# A target maximum zone-centre phonon frequency without LO shift among crystals of space group P3m1

Our target is a maximum zone-centre phonon frequency without LO shift of 797.89 cm⁻¹, within 20.00 cm⁻¹, among 14 crystals of space group P3m1. The maximum zone-centre phonon frequency without LO shift is calculated one crystal at a time with SevenNet-l3i5 in SevenNet 0.13.0. Earlier calculations give us the volume per atom of every candidate, listed below.

```
candidate,volume per atom (Å³)
AlCo2Ag2P,14.68
TaWC,13.54
NbCrC,12.29
TaSnPbC,21.20
LaScO3,14.24
Si4SnC5,11.60
Al5NiPt4,16.89
HfTiCN,11.21
Mg3Cd3SeS5,25.29
Mg2PBr,23.12
Cd6TeSe2S3,29.00
AlIn2As3,27.60
Ti3Nb3Si2C4,12.66
ZrSi7C8,11.23
```

Among crystals of space group P3m1, a larger volume per atom mostly goes with a lower maximum zone-centre phonon frequency without LO shift, according to earlier results. That helps us pick the next candidate.

Our first calculation, for AlCo2Ag2P, gives 422.40 cm⁻¹.

That is too low, so next we take a crystal with a smaller volume per atom: HfTiCN, whose volume per atom is 11.21 Å³. It gives 787.05 cm⁻¹.

Close enough to 797.89 cm⁻¹. This crystal is the one we were after.